Using rSCAN in VASP 6.6.1, we calculate the formation energy of 16 crystals of two elements one by one until we find a value within 0.1000 eV/atom of −1.0499 eV/atom. For each candidate the mean atomic mass is known in advance. The values are as follows.

```json
[
  {"candidate": "VN", "structure": "rock salt", "mean atomic mass (u)": 32.5},
  {"candidate": "TiO2", "structure": "I4_1/amd", "mean atomic mass (u)": 26.6},
  {"candidate": "TiN", "structure": "rock salt", "mean atomic mass (u)": 30.9},
  {"candidate": "LaMg2", "structure": "cubic Laves", "mean atomic mass (u)": 62.5},
  {"candidate": "NbW", "structure": "CsCl type", "mean atomic mass (u)": 138.4},
  {"candidate": "SiO2", "structure": "rutile", "mean atomic mass (u)": 20.0},
  {"candidate": "WC", "structure": "WC type", "mean atomic mass (u)": 97.9},
  {"candidate": "TiO2", "structure": "fluorite", "mean atomic mass (u)": 26.6},
  {"candidate": "PdTe", "structure": "zinc blende", "mean atomic mass (u)": 117.0},
  {"candidate": "InSi", "structure": "wurtzite", "mean atomic mass (u)": 71.5},
  {"candidate": "TiC", "structure": "rock salt", "mean atomic mass (u)": 29.9},
  {"candidate": "TaRu", "structure": "CsCl type", "mean atomic mass (u)": 141.0},
  {"candidate": "Li3As", "structure": "P6_3/mmc", "mean atomic mass (u)": 23.9},
  {"candidate": "InN", "structure": "rock salt", "mean atomic mass (u)": 64.4},
  {"candidate": "W2Mo", "structure": "I4/mmm", "mean atomic mass (u)": 154.5},
  {"candidate": "GeSe", "structure": "CsCl type", "mean atomic mass (u)": 75.8}
]
```

Among crystals of two elements, a higher mean atomic mass has mostly gone with a higher formation energy in earlier results, and this guides which candidate to try next.

We start with SiO2. It gives −2.9359 eV/atom. To bring the value up toward the target, we try a higher mean atomic mass. WC, at 97.9 u, gives −0.2338 eV/atom. A straight line through the last two results suggests a mean atomic mass near 74.4 u. GeSe, at 75.8 u, is the nearest remaining candidate and yields 0.2909 eV/atom. The result for GeSe moved away from the target, against the rule of thumb, so mean atomic mass is not all that counts. The search continues. Since the value is too high, the next choice is TiO2 (I4_1/amd), whose mean atomic mass of 26.6 u is lower. It yields −3.3882 eV/atom. The last two results, joined by a straight line, indicate a mean atomic mass of about 57.9 u. The next candidate is therefore LaMg2, whose mean atomic mass of 62.5 u is closest, and the calculation gives −0.1526 eV/atom. Since the value is too high, the next choice is TiC, whose mean atomic mass of 29.9 u is lower. It yields −1.0336 eV/atom. This is close enough to the target, and the search among the candidates ends here after six runs.